Out of 8 crystals with the antifluorite structure, which one comes to a minimum optical phonon frequency of 83.17 cm⁻¹, within 4.00 cm⁻¹? We check the candidates one after another with vdW-DF-cx in SIESTA.

Each candidate's mean atomic mass is known in advance, as the table shows:

<table>
<tr><th>candidate</th><th>mean atomic mass (u)</th></tr>
<tr><td>Mg2Ge</td><td>40.41</td></tr>
<tr><td>Mg2Sn</td><td>55.77</td></tr>
<tr><td>K2Te</td><td>68.60</td></tr>
<tr><td>In2Ge</td><td>100.76</td></tr>
<tr><td>K2Se</td><td>52.39</td></tr>
<tr><td>K2S</td><td>36.75</td></tr>
<tr><td>In2Si</td><td>85.91</td></tr>
<tr><td>In2Pb</td><td>145.61</td></tr>
</table>

Earlier results for crystals with the antifluorite structure offer a useful guide: those with a higher mean atomic mass mostly have a lower minimum optical phonon frequency.

The search begins with K2Se, giving 119.24 cm⁻¹.

The value lies above the target. A crystal with a higher mean atomic mass should help, so In2Si (85.91 u) is next, giving 105.36 cm⁻¹.

Drawing a straight line through the last two points suggests a mean atomic mass of roughly 139.50 u. The nearest remaining candidate is In2Pb (145.61 u), which gives 82.18 cm⁻¹.

This crystal fits the target of 83.17 cm⁻¹, and the search ends here.